# How the pressure changes the volume per atom of GeSb2Se4 (I-4m2)

Which pressure gives GeSb2Se4 (I-4m2) a volume per atom of 25.05 Å³? We accept any result within 0.03 Å³. To find out, we run PET-OMAD-S calculations in UPET 0.3.1. Keep in mind that only a few settings are available. They are 0, 0.5, 1 and 1.5 GPa.

Our starting point is 1.5 GPa. There the calculation gives 24.65 Å³. The current value is too low. Here the physics helps, since pressure lowers the volume per atom. The next setting is therefore 0.5 GPa. It gives 25.05 Å³. We have hit the target within the tolerance. The search is over.